We search 8 crystals of space group P3m1 that contain oxygen for an effective electron mass of 0.26 mₑ, within 0.03 mₑ, calculating one candidate at a time with PBE in FLEUR MaX-R8.1. The crystal structures had been relaxed beforehand with a different method, PBEsol.

The following table gives the minimum direct gap of every candidate, as found in earlier calculations.

| candidate | minimum direct gap (eV) |
|---|---|
| CaMgZnO3 | 1.9 |
| MgZnGeO3 | 1.1 |
| LuScO3 | 4.0 |
| Mg2ZnCdO4 | 1.0 |
| LuYO3 | 4.4 |
| YAlO3 | 3.1 |
| LaYO3 | 4.4 |
| LaScO3 | 3.8 |

Within crystals of space group P3m1 that contain oxygen, those with a larger minimum direct gap have in earlier results mostly shown a larger effective electron mass, so the minimum direct gap serves as a guide when choosing among the candidates. The search starts with MgZnGeO3, for which the result is 0.77 mₑ. Since the result is above the target, we turn to a crystal with a smaller minimum direct gap, namely Mg2ZnCdO4 (1.0 eV). It gives 0.24 mₑ. The search is thus finished after two runs, since this crystal is the one we set out to find.